Calculations with PBE, performed in Quantum ESPRESSO 7.5, are used to find the biaxial strain in the (001) plane that brings the volume per atom of KRuO4 (I4_1/a) to 17.94 Å³ within 0.04 Å³. Runs can be carried out at 0, +1.5, +3 and +4.5 % and at no other settings.

Starting at +4.5 %, the calculation yields 18.82 Å³. The last value was found to be too high. This points to the side of +3 %, because stretching a crystal usually gives it more volume, and a value of 18.54 Å³ was obtained with that setting. The straight line through the two latest values crosses the target at roughly −0.2 %. Accordingly, 0 % is chosen as the nearest available setting, and 17.97 Å³ is obtained. This result meets the target within the tolerance. The search was accordingly concluded, three runs having been made in all.